The volume per atom of In4As3P (P-43m) should come to 29.026 Å³, within 0.010 Å³. The question is which strain along [001] under uniaxial stress achieves this. Runs with PBE in VASP are used to find out. Only 0, +0.75, +1.5 and +2.25 % can be used. Other settings are not available for runs.

The search starts at +1.5 %. The result is 28.960 Å³. The value so far is too low. It is known that stretching a crystal usually gives it more volume. The next setting is therefore +2.25 %. It gives 29.030 Å³. The result meets the target of 29.026 Å³ within the tolerance. The search stops after two runs.